## Volume per atom of Cs2HfTiBr6 (P-3m1) as a function of biaxial strain in the (0001) plane

To locate the biaxial strain in the (0001) plane that brings the volume per atom of Cs2HfTiBr6 (P-3m1) to 29.86 Å³ (tolerance 0.09 Å³), we carried out a series of PBEsol calculations with VASP. Calculations are available only at the following settings: -3, -2, -1 and 0 %.

We began at 0 %, which yields 30.61 Å³. It is known that stretching a crystal usually gives it more volume. As the value so far was too high, the search moved to -1 %, where the result was 30.13 Å³. Drawing a straight line through the two most recent runs gives an estimate of about -1.6 %. The nearest setting available is -2 %, which yields 29.66 Å³. The search ends without a setting that meets the tolerance. The target of 29.86 Å³ falls between the results obtained at -2 % and -1 %, which are adjacent among the available settings. The nearest value, 29.66 Å³, belongs to -2 %. A straight line between the two results would reach the target at about -1.6 %.